### Screening crystals of the CsCl type for a target maximum atomic spin moment

Among 9 crystals of the CsCl type, we seek one whose maximum atomic spin moment equals 2.921 μB within 0.050 μB, evaluating the candidates one after another with PBEsol+SOC in VASP. All structures had previously been relaxed with PBEsol, a different method from the one used for the properties. Earlier calculations provide the density of states near the Fermi level for every candidate, as summarised below.

\begin{tabular}{lr}
\hline
candidate & DOS within 0.2 eV of the Fermi level (states/eV per atom) \\
\hline
CoNi & 1.78 \\
CoCu & 0.88 \\
MnAl & 1.05 \\
MnRu & 0.65 \\
MnFe & 1.14 \\
FeCo & 0.82 \\
FeMo & 1.04 \\
MnNi & 0.76 \\
MnCo & 0.90 \\
\hline
\end{tabular}

For crystals of the CsCl type, earlier results indicate that the maximum atomic spin moment is mostly smaller where the density of states near the Fermi level is higher, and the search made use of this.

The first calculation, for CoNi, yields 1.664 μB.

The result is below the target, so MnFe, with a lower density of states near the Fermi level of 1.14 states/eV per atom, is calculated next and gives 1.623 μB.

Against the rule of thumb, the step to MnFe moved the result away from the target. The density of states near the Fermi level is therefore not all that matters, and we carry on. Since the result lies below the target, we turn to a crystal with a lower density of states near the Fermi level, namely MnRu (0.65 states/eV per atom), which yields 2.902 μB.

Its value matches the target of 2.921 μB within the tolerance, so this crystal is the one the search was looking for.